Crystals of four elements screened for a given band gap

This search looked among 10 crystals of four elements for one with a band gap of 1.06 eV, within 0.07 eV, calculating one candidate after another with PBE in CP2K. The structures used here came from an earlier relaxation with PBEsol. For all candidates the mean atomic mass was known in advance:

| candidate | structure | mean atomic mass (u) |
|---|---|---|
| K3NaCr2O8 | P-3m1 | 26.59 |
| Al5Ni2IrRu | Pmm2 | 60.62 |
| Au2PbSbP | Amm2 | 150.77 |
| ZrHf2SiO8 | P-4m2 | 50.36 |
| CuH2ClO | Cmcm | 23.40 |
| Sc5Al2InN8 | Cmm2 | 31.60 |
| MnCo2Ni2W5 | P4/mmm | 120.94 |
| Al4SbAs2P | Aem2 | 51.31 |
| Al4Co2NiAg | Pmmm | 49.04 |
| RbNaLi2O2 | Pmn2_1 | 25.72 |

Earlier results for crystals of four elements showed that those with a higher mean atomic mass mostly had a smaller band gap. This guided the choice of candidates.

The first candidate was RbNaLi2O2, with a band gap of 1.70 eV. Being too high, the result pointed to a higher mean atomic mass. ZrHf2SiO8 (50.36 u) was calculated next and gave 1.85 eV. Against the rule of thumb, ZrHf2SiO8 took the result further from the target. The mean atomic mass was clearly not the only factor, and the search continued. Since the value exceeded the target, Al5Ni2IrRu, with its higher mean atomic mass of 60.62 u, was taken next, giving 0.00 eV. By a straight line through the last two points, the target lay at a mean atomic mass of about 54.74 u. Among the remaining candidates Al4SbAs2P was nearest (51.31 u) and gave 1.08 eV. This crystal met the target within the tolerance, so the search ended here.